## Locating a crystal with a set electron affinity among films that contain sulfur

Which of 11 films that contain sulfur has an electron affinity of 4.9 eV, within 0.1 eV? The electron affinity is calculated with LDA in VASP 6.6.1, one candidate at a time.

Values of the band gap, taken from earlier calculations, are listed for all candidates.

| candidate | crystal structure | film | band gap (eV) |
|---|---|---|---|
| SnSeS(110) | I4_1md | 5.3 Å | 0.61 |
| Hg2TeS(11-20) | R3m | 4.3 Å | 1.23 |
| Zn4SeS3(11-20) | P3m1 | 3.8 Å | 2.99 |
| LiAgS(100) | Cmcm | 4.5 Å | 2.27 |
| NaAg2SbS4(100) | I-42m | 6.1 Å | 1.34 |
| HfSnS3(010) | Pnma | 5.5 Å | 1.48 |
| Ga2S3(010) | Cc | 9.5 Å | 1.86 |
| In2S3(0001) | R-3c | 8.7 Å | 1.68 |
| Zr2TeSO2(100) | P2_1 | 5.8 Å | 0.91 |
| Zn2GeS4(101) | I-42m | 9.3 Å | 2.52 |
| NaLuS2(11-20) | R-3m | 7.6 Å | 2.43 |

Earlier results for films that contain sulfur show that a larger band gap mostly goes with a smaller electron affinity. This guides the choice of candidates.

For Zr2TeSO2(100), the first candidate, the electron affinity is 4.3 eV. The value falls short of the target, so the next candidate has a smaller band gap. SnSeS(110), at 0.61 eV, gives 4.9 eV. This meets the target within the tolerance, so the search ends here with this crystal.